### Selecting a crystal by maximum zone-centre phonon frequency without LO shift from a set of crystals of four elements

We want to find, among 12 crystals of four elements, a crystal with a maximum zone-centre phonon frequency without LO shift of 214 cm⁻¹, allowing 10 cm⁻¹ either way. The maximum zone-centre phonon frequency without LO shift is calculated one candidate after another with vdW-DF-cx in SIESTA. From earlier calculations we have the bulk modulus for each candidate. These values are shown below.

| candidate | bulk modulus (GPa) |
|---|---|
| KNaAl2Te4 (I422) | 24.61 |
| ZnPbSeS (R3m) | 70.78 |
| LiMgAuSn (F-43m) | 66.51 |
| Al3CuP2Te2 (P-4m2) | 67.95 |
| LiYAgP2 (Pmmm) | 80.62 |
| LiZrAlPd (F-43m) | 121.51 |
| GaIn3Sb2As2 (R3m) | 48.33 |
| GePbSeS (R3m) | 57.50 |
| LiTiAlPd (F-43m) | 121.37 |
| LiMgPtSn (F-43m) | 88.20 |
| LiBiSO (P4/nmm) | 71.64 |
| KLaSn2O6 (P4/mmm) | 148.04 |

Earlier results for crystals of four elements show that those with a higher bulk modulus mostly have a higher maximum zone-centre phonon frequency without LO shift, and we use this to guide the choice among the candidates. We start with LiMgAuSn, for which the calculation gives 310 cm⁻¹. Since the result is too high, we choose GaIn3Sb2As2, whose bulk modulus of 48.33 GPa is lower. The calculation gives 217 cm⁻¹. The result meets the condition, so this is the crystal sought, found after two runs.